Adjusting the biaxial strain in the (0001) plane to set the minimum optical phonon frequency of ZrHf (WC type)

For ZrHf (WC type), the aim was to find the biaxial strain in the (0001) plane at which the minimum optical phonon frequency came to 69.85 cm⁻¹, to within 0.40 cm⁻¹. This was done by calculations with LDA, using SIESTA. Calculations could be performed at -1, 0, +1 and +2 %, and at these settings alone.

The first run, at 0 %, gave 73.37 cm⁻¹. As the result lay above the target and the direction was not yet known, a second run was made at -1 %. This gave 69.70 cm⁻¹. Since the value was within the tolerance, the search concluded, having required two runs in all. Between the runs, a value of exactly 69.85 cm⁻¹ was estimated to lie at about -0.96 %.